### Exercise: matching a degree of spin polarisation near the Fermi level within a set of crystals that contain titanium

Problem: which of 12 crystals that contain titanium has a degree of spin polarisation near the Fermi level of 66.5 %, within 4.0 %? The degree of spin polarisation near the Fermi level is calculated for one candidate at a time with PBEsol in Quantum ESPRESSO. Structural relaxation was not part of these runs: it had been done before with PBE. Already available for each candidate is its mean atomic mass, as listed here.

```
candidate  structure  mean atomic mass (u)
TiCoCu2         Pmmm                    58
YScTi2O6        P3m1                    33
HfTiCrN3        P3m1                    53
TiTaO4         I-4m2                    49
TiAlCoNi        P4mm                    48
RbTiSeO         Pmm2                    57
LaTiAl2O6     P4/mmm                    34
Sr2TiRuO6     P4/mmm                    42
TiNbO4         I-4m2                    34
BaTi3O6       P4/mmm                    38
Ca2TiCrO6     P4/mmm                    28
Hf2TiVN4        P2/m                    64
```

Here we rely on earlier results for crystals that contain titanium, in which a higher mean atomic mass mostly goes together with a lower degree of spin polarisation near the Fermi level.

We begin with Ca2TiCrO6 and obtain 99.6 %. Too high, then. Next is BaTi3O6, whose mean atomic mass of 38 u is higher, and it yields 69.7 %. This is the crystal we were looking for, so the search ends.